The strain along [001] under uniaxial stress giving MgZnO2 (Pmmn) a density of 5.296 g/cm³ (within 0.005 g/cm³) is sought. Each run uses PET-OMAD-S in UPET. Runs are available only at 0, +1.2, +2.4 and +3.6 %.

At +1.2 %: 5.261 g/cm³. 0 % was chosen next because stretching a crystal usually lowers its density and the value so far is too low. It gives 5.293 g/cm³. This is within the tolerance around the target of 5.296 g/cm³, so the search ends here after two runs.